## Which of the crystals that contain zirconium comes closest to the wanted Fermi velocity

Among 12 crystals that contain zirconium, one is sought whose Fermi velocity equals 4.7 ×10⁵ m/s to within 0.2 ×10⁵ m/s. Candidates are calculated one by one with LDA in GPAW 26.7.0. Relaxation of the structures was done separately, with r2SCAN, before the present calculations.

The candidates and their known mean atomic masses are listed here.

| candidate | structure | mean atomic mass (u) |
|---|---|---|
| ZrWSiC | R3m | 78.79 |
| ZrHfCN | R3m | 73.93 |
| ZrTi2 | P-6m2 | 62.32 |
| SrZrPI | R3m | 84.18 |
| ZrTiN2 | P4/mmm | 41.78 |
| ZrMoSiC | R3m | 56.82 |
| ZrTiCN | R3m | 41.28 |
| ZrMoN2 | P4/mmm | 53.80 |
| ZrTiCN | P4/mmm | 41.28 |
| ZrTiSiGe | Pmmm | 59.95 |
| ZrPbPI | R3m | 114.07 |
| ZrSi2 | fluorite | 49.13 |

Earlier results for crystals that contain zirconium show that those with a higher mean atomic mass mostly have a lower Fermi velocity. This guides the choice.

Starting with ZrTi2, the result is 2.3 ×10⁵ m/s. This is too low, so a crystal with a lower mean atomic mass is next: ZrTiCN (R3m), with 41.28 u. It gives 6.4 ×10⁵ m/s. Joining the last two results by a straight line gives a mean atomic mass of about 50.00 u for the target. ZrSi2, whose mean atomic mass is 49.13 u, is the nearest remaining choice and gives 4.6 ×10⁵ m/s. The target was 4.7 ×10⁵ m/s. This crystal meets it within the tolerance, so the search stops here.